**Finding the biaxial strain in the (001) plane that gives Sc2GeTe2Se2 (I-4m2) the wanted strain normal to the plane**

Let's find which biaxial strain in the (001) plane brings the strain normal to the plane of Sc2GeTe2Se2 (I-4m2) to -0.572 %, within 0.060 %. The calculations use PET-OMat-S in UPET 0.3.1. We can only run the calculation at a fixed set of settings, namely -2, -1, +1 and +2 %.

At +1 %, the first calculation comes out at -0.294 %. The current value is too high. It is known that a crystal that is stretched in a plane usually gets thinner across it. Following that, the next setting is +2 %, with a result of -0.596 %. That is within the tolerance, so the search ends here, after two runs.